The search looks among 14 films with (11-20) faces for one with an ionisation energy of 5.45 eV, to within 0.09 eV. Candidates are calculated one after the other with PBE in CP2K 2026.2. The geometries come from an earlier relaxation with LDA.

The candidates and their band gap, as found in earlier calculations, are as follows.

| candidate | crystal structure | film | band gap (eV) |
|---|---|---|---|
| GaAlSb2(11-20) | R3m | 8.6 Å | 0.634 |
| MgGeO3(11-20) | R-3 | 7.4 Å | 2.769 |
| CaHfO2F2(11-20) | R3m | 5.5 Å | 4.527 |
| MgSnTeS(11-20) | R3m | 6.1 Å | 1.430 |
| NaCNO(11-20) | R3m | 6.9 Å | 4.698 |
| CaZn2Sb2(11-20) | P-3m1 | 4.4 Å | 1.293 |
| NaNbO3(11-20) | R3c | 10.8 Å | 2.642 |
| LiGaO2(11-20) | R-3m | 4.3 Å | 2.087 |
| YAlO3(11-20) | P3m1 | 9.9 Å | 2.921 |
| Ga3AsP2(11-20) | P3m1 | 5.8 Å | 0.264 |
| Si2GeC(11-20) | P3m1 | 6.8 Å | 0.158 |
| Ga2In2As3P(11-20) | R3m | 10.2 Å | 0.806 |
| Zn5Se2S3(11-20) | R3m | 5.7 Å | 2.479 |
| Pb2TeSe(11-20) | R-3m | 4.4 Å | 1.245 |

The choice is guided by a trend seen in earlier results for films with (11-20) faces: those with a larger band gap mostly show a higher ionisation energy. The calculation for Pb2TeSe(11-20), the first candidate, gives 4.60 eV. The result is below the target. The next candidate, NaNbO3(11-20), has a larger band gap of 2.642 eV and gives 6.62 eV. On a straight line through the two latest results, the target corresponds to a band gap near 1.833 eV. Next is LiGaO2(11-20), the closest of those left at 2.087 eV. It gives 5.42 eV. This is the crystal the search was looking for, found after three runs.